The question here is what biaxial strain in the (001) plane brings the mean nearest-neighbour distance of GaAs (zinc blende) to 2.4260 Å, to within 0.0020 Å. Calculations with PBE+D4 in VASP 6.6.1 answer it. For this check, the available settings are -4.5, -3, -1.5 and 0 %, so the answer has to come from one of those.

The first calculation, at 0 %, gives 2.4534 Å. The value so far is too high. Since stretching a crystal usually moves its atoms apart, the next run goes to -3 %, which gives 2.4274 Å. Close enough to the target of 2.4260 Å. Done after two runs.